Candidates: 8 crystals that contain silicon. Target effective hole mass: 2.360 mₑ, within 0.100 mₑ. Method: revPBE in SIESTA, one candidate at a time. The structures were relaxed beforehand with r2SCAN.

The table lists the band gap for each candidate. The values come from earlier calculations.

```
candidate	structure	band gap (eV)
Si9Sn	I-4	0.64
Si3GeO8	C2	5.04
SiO2	P4_12_12	5.99
SiGe3O8	C2	3.97
Si9Ge	I-4	0.62
SiGeO4	C222_1	4.58
Si5Ge7P16	P1	0.39
Si9C	I-4	0.79
```

Earlier results for crystals that contain silicon show a trend. Those with a larger band gap mostly have a larger effective hole mass. This guides the choice.

First up: Si9Ge, with a calculated effective hole mass of 0.208 mₑ. The value lies below the target. A candidate with a larger band gap is needed. Si3GeO8, at 5.04 eV, gives 2.362 mₑ. This crystal meets the target of 2.360 mₑ. The search stops.